# The biaxial strain in the (0001) plane at which MgZrGe2O5 (P3m1) reaches the effective hole mass I was after

Using LDA in GPAW 26.7.0, I looked for the biaxial strain in the (0001) plane at which the effective hole mass of MgZrGe2O5 (P3m1) equals 3.909 mₑ to within 0.010 mₑ. Before these calculations, I had relaxed the crystal structures with r2SCAN+rVV10. The settings available to me were limited to -0.75, 0, +0.75 and +1.5 %.

My first run, at 0 %, gives 3.976 mₑ. Since the value is too high and one run cannot show the direction, I added a run at +1.5 %. It gives 3.811 mₑ. A straight line through the last two runs reaches the target at about +0.61 %. The nearest setting available is +0.75 %, and it gives 3.914 mₑ. Since this is within the tolerance, there was no need for another run.